# Finding the share of Ge replaced by Si that gives Ge (diamond) the wanted lattice parameter a

Here we search for the share of Ge replaced by Si that gives Ge (diamond) a lattice parameter a of 5.52 Å, within 0.01 Å. Each run is a calculation with r2SCAN in the unnamed plane-wave code. The available settings are 0, 12.5, 62.5, 75 and 100 %, and runs can only be done at these values.

We start at 75 % and get 5.49 Å.

That is too low, and one run alone does not tell us which way to go, so we make a second run at 62.5 %. It gives 5.52 Å. This falls within the tolerance, so the search is finished.